To find the strain along [010] under uniaxial stress that brings the volume per atom of Cd4SeS3 (Amm2) to 25.429 Å³ (tolerance 0.010 Å³), we ran a series of AM05 calculations in SIESTA 5.4.2. Within this study, runs can be made at -1.5, 0, +1.5 and +3 % and at no other setting.

A first calculation at +1.5 % results in 25.621 Å³. At this stage the result was too high. It is known that stretching a crystal usually gives it more volume, so 0 % was chosen next, giving 25.533 Å³. From a straight line through the two most recent points, the target lies at roughly -1.8 %. At -1.5 %, the closest setting available, we obtain 25.425 Å³. This lies within the tolerance, and the search for 25.429 Å³ ended after three runs.